**Looking through crystals that contain phosphorus for a target lattice thermal conductivity at 300 K**

This search goes through 8 crystals that contain phosphorus, calculating one lattice thermal conductivity at 300 K at a time with r2SCAN in VASP 6.6.1, until one comes within 2.00 W/(m K) of 40.72 W/(m K). From earlier calculations, the candidates have the following values of Debye temperature.

```
candidate    structure  elastic Debye temperature (K)
GaAlP2             R3m                          499.8
In4AsP3          P-43m                          289.1
AlP           wurtzite                          561.8
In4SbP3          P-43m                          269.8
In2AsP            P3m1                          272.3
InP        zinc blende                          305.8
GaIn2As2P        I-4m2                          295.3
Ga4As3P          P-43m                          370.1
```

Among crystals that contain phosphorus, earlier results suggest that the lattice thermal conductivity at 300 K is mostly higher when the Debye temperature is higher. The search makes use of this trend.

1. The first candidate is GaIn2As2P, with a lattice thermal conductivity at 300 K of 25.16 W/(m K).
2. The value falls short of the target, so we go to a higher Debye temperature. For Ga4As3P (Debye temperature 370.1 K), the result is 39.11 W/(m K).

The search ends here, as this crystal matches what we were looking for.